Here it is shown how one of 13 crystals of space group Immm can be found with a band gap within 0.2 eV of 2.4 eV. Each calculation is made with GLLB-SC in GPAW and covers a single candidate. The structures were not relaxed in these calculations. They had already been relaxed with PBE. The following table lists the mean atomic mass of each candidate, which is already known.

| candidate | mean atomic mass (u) |
|---|---|
| Si3GeO8 | 24 |
| Mg2ZnO3 | 27 |
| Y2TaNbO8 | 48 |
| TiSi3O8 | 22 |
| LiC | 9 |
| TiSn3O8 | 44 |
| TaNbO5 | 51 |
| SiGe3O8 | 31 |
| Sc2InN3 | 41 |
| Na4AgCl5 | 38 |
| CsO | 74 |
| Pb3TeSe2 | 151 |
| Pb3Se2S | 135 |

Earlier results for crystals of space group Immm show that those with a higher mean atomic mass mostly have a smaller band gap. This is used to guide the choice of the next candidate.

First, Y2TaNbO8 is calculated, and a value of 4.7 eV is found.

The value is too high. The next candidate is therefore Pb3Se2S, whose mean atomic mass of 135 u is higher, and 1.1 eV is found for it.

The value is too low. The next candidate is therefore CsO, whose mean atomic mass of 74 u is lower, and 4.7 eV is found for it.

The search ends without a match. From the results obtained so far and the rule used to guide the search, the wanted crystal is expected to have a mean atomic mass between 74 u and 135 u, but none of the untried candidates falls in that range. The closest result, 1.1 eV, was obtained for Pb3Se2S.